This search goes through 14 crystals of space group P4/nmm looking for a volume per atom of 20.8 Å³ (tolerance 0.4 Å³). Each candidate is calculated on its own, using PBE+U in VASP.

We already have the mean atomic mass for all candidates, listed here:

```
candidate,mean atomic mass (u)
Ca2VO3F,28.3
Ni3GeO5,36.5
GdNi8Rh2Si2,68.4
LiMn2BiO4,48.7
CdNi2GeO5,42.5
Ca2MnO3F,28.9
NaScMn2O4,30.2
EuZn2GaGe,85.0
Ba2VO3F,56.1
EuZn2Ge2,85.6
EuCu2Sb2,104.5
Sr2VO3F,41.9
GdGa2Pt2,137.4
CdCo2SiO5,37.6
```

Earlier work on crystals of space group P4/nmm suggests a rule of thumb: where the mean atomic mass is higher, the volume per atom is mostly larger too. We follow it here.

1. The first run is EuZn2GaGe, giving 20.3 Å³.
2. That falls short. Trying a higher mean atomic mass with EuZn2Ge2 (85.6 u) gives 20.5 Å³.

This one fits 20.8 Å³ within the tolerance, so the search ends here after two runs.